# Setting the volume per atom of SiO2 (rutile) through the biaxial strain in the (001) plane

We want to know at which biaxial strain in the (001) plane the volume per atom of SiO2 (rutile) comes to 8.218 Å³, give or take 0.030 Å³. The calculations were done with PBEsol in VASP. I should say that runs are possible at -1.5, 0, +1.5 and +3 % and at nothing in between.

The first run was at -1.5 %, with a result of 7.695 Å³.
Up to now the value is too low. It is known that stretching a crystal usually gives it more volume. Following that, the search moves on to +1.5 %, where the result is 8.045 Å³.
A linear estimate from the last two runs gives about +3.0 %. The next run was therefore at +3 %, the nearest available setting, with a result of 8.229 Å³.
This result is close enough to 8.218 Å³, so no further runs are needed. The search took three runs in total.